The thickness of a film with (100) faces is sought at which Ag2Pd (C2/m) has a mean nearest-neighbour distance of 2.754 Å within 0.003 Å. Each run is a PBEsol calculation in VASP 6.6.1. Runs can be performed at 4.2, 8.5, 12.7 and 16.9 Å and at no other setting.

The search begins at 8.5 Å, giving 2.744 Å.

Too low, with no direction known from one run. A second run at 16.9 Å gives 2.764 Å.

The target lies between the results at 8.5 Å and 16.9 Å, so the next run is at 12.7 Å, between them. It gives 2.754 Å.

The result is within the tolerance, so the search stops here, after three runs.